We want the share of Sc replaced by Al at which Y2Sc3InN6 (C2/m) has a density of 5.567 g/cm³. A deviation of up to 0.003 g/cm³ is acceptable. The calculations use r2SCAN in VASP. Runs are available only at 0, 33.3, 66.7 and 100 %.

First run: at 100 %, the result is 5.720 g/cm³. The search starts at the edge of the range of settings. That first value is already too high. So every remaining candidate lies on one side. Next comes 66.7 %. The result is 5.568 g/cm³. The result is close enough to 5.567 g/cm³. The search is complete after two runs.